**Finding a target in-plane stress for HfTiNb2N4 (Pmm2) by varying the biaxial strain in the (001) plane**

At which biaxial strain in the (001) plane does the in-plane stress of HfTiNb2N4 (Pmm2) reach 4.50 GPa, within 0.90 GPa? We answer this with calculations using PBEsol in VASP. Runs are available at -1.5, -0.75, +0.75 and +1.5 % and at no other settings.

Starting at -1.5 %, the calculation returns -8.95 GPa.

A value that is too low can be corrected with some basic physics: more stretching needs more tensile stress. So we move to -0.75 %. This gives -4.39 GPa.

A linear estimate from the last two runs points to about +0.71 %. The nearest setting available is +0.75 %, and there the result is 4.27 GPa.

We are now close enough to the target of 4.50 GPa, and the search is complete after three runs.